Search among 14 crystals that contain gallium for a band gap of 2.7 eV (tolerance 0.2 eV). Each candidate run separately, GLLB-SC in GPAW. Relaxation was done separately, with PBE. Mean atomic mass is available for every candidate:

| candidate | mean atomic mass (u) |
|---|---|
| ZnGa2S4 (I-4) | 47.6 |
| Ga3AlN4 (Pm) | 36.5 |
| GaCuO2 (P6_3/mmc) | 41.3 |
| AlGa2InAs2P2 (Pm) | 61.6 |
| Al2Ga2AsP3 (Pmm2) | 45.2 |
| AlGaIn2N4 (Aem2) | 47.8 |
| YGa3N4 (Pm) | 44.3 |
| ScAl2Ga3N6 (P31m) | 32.7 |
| Al2GaN3 (P6_3mc) | 27.6 |
| Ga7InAs7P (Cm) | 72.4 |
| Ga3AsP2 (I-4m2) | 57.7 |
| GaAl3N4 (Pm) | 25.8 |
| GaInAsP (R3m) | 72.6 |
| GaTlTeSe (P4/mbm) | 120.2 |

Previous results for crystals that contain gallium: higher mean atomic mass, mostly smaller band gap. Used to order the candidates. The first candidate, Ga3AlN4, gives 3.6 eV. Too high, so the search moves to a higher mean atomic mass. AlGaIn2N4, with 47.8 u, gives 1.8 eV. Estimate by straight line: mean atomic mass ≈ 42.1 u. Next GaCuO2 (41.3 u): 1.9 eV. After three runs, the search ends here. Judging by the results to date and the rule used to choose candidates, the mean atomic mass of the wanted crystal should lie between 36.5 u and 41.3 u, but no remaining candidate has a mean atomic mass in that interval. The nearest was GaCuO2, with 1.9 eV.